I went looking among 10 crystals that contain thallium for one with a maximum zone-centre phonon frequency without LO shift of 128.91 cm⁻¹ (tolerance 20.00 cm⁻¹), running UPET with PET-OMat-S on one candidate after another.

Here is the bulk modulus for each candidate, taken from earlier calculations:

\begin{tabular}{lr}
\hline
candidate & bulk modulus (GPa) \\
\hline
TlAgTeS (P1) & 37 \\
GaIn2TlSb4 (Pm) & 37 \\
Cr4GaTlC2 (P-6m2) & 130 \\
MgTiTlAg (F-43m) & 71 \\
Cr2TlBiO6 (Pmm2) & 64 \\
Tl2BiSbTe4 (C2/m) & 27 \\
GaTlSeS (P4/mmm) & 51 \\
VTlC2 (R3m) & 114 \\
CsTlICl (P4mm) & 10 \\
TlCo3N (Pm-3m) & 181 \\
\hline
\end{tabular}

I chose with one rule in mind: for crystals that contain thallium, earlier results show the bulk modulus and the maximum zone-centre phonon frequency without LO shift mostly rise together, so a higher bulk modulus points to a higher maximum zone-centre phonon frequency without LO shift.

For TlAgTeS, my first calculation, I got 238.93 cm⁻¹.

That was too high. I tried CsTlICl next, with a bulk modulus of 10 GPa, which is lower, and found 115.46 cm⁻¹.

That makes this the crystal I was after, matching 128.91 cm⁻¹ closely enough.